The target is a minimum direct gap of 1.277 eV for Sc4AlN5 (Immm), with an accepted deviation of 0.006 eV. The required biaxial strain in the (001) plane is found from a series of r2SCAN calculations in VASP 6.6.1. Runs are possible at the following settings only: 0, +1.5, +3 and +4.5 %.

The first run is made at 0 % and gives 1.183 eV. Because the first run was placed at the end of the available range and its value was too low, the search is restricted to the settings on one side. The next run uses +3 %, and 1.276 eV is obtained. The search therefore ends, the target of 1.277 eV having been reached within the tolerance after two runs.